The question was at which pressure the mean nearest-neighbour distance of HgPbTeSe (P4/mmm) reached 2.923 Å, within 0.004 Å. It was answered with PBEsol calculations in GPAW. Runs were available for 0, 2, 4 and 6 GPa, and only for these.

A first run was made at 0 GPa. It gave 2.950 Å.

4 GPa was run next and gave 2.900 Å. It lay on the side indicated by physics, since pressure usually brings the atoms closer together and the value so far had been too high.

From the last two runs, a linear estimate placed the target near 2.2 GPa. Since 2 GPa was the closest available setting, it was used, giving 2.923 Å.

The search ended here, since the result was within the tolerance.